# How the biaxial strain in the (0001) plane sets the band gap of AlGa2InO6 (R3)

Using GPAW 26.7.0 with HSE06@PBE, we search for the biaxial strain in the (0001) plane at which the band gap of AlGa2InO6 (R3) comes to 3.93 eV within 0.02 eV. The geometries were taken from an earlier relaxation carried out with PBE. Runs are only possible at the following settings: -1, -0.5, 0, +0.5 and +1 %.

A first calculation at 0 % yields 4.00 eV. Since the result is too high and the direction is not yet known, a second run at -1 % is needed. It yields 4.15 eV. From a linear estimate based on the last two runs, the target lies at about +0.47 %. Running at +0.5 %, the nearest available setting, yields 3.92 eV. This is close enough to the target of 3.93 eV, within the tolerance, and the search ends after three runs.

All runs mentioned above appear in the table below, arranged in the order in which they were performed.

```
strain (%)	band gap (eV)
0	4.00
-1	4.15
0.5	3.92
```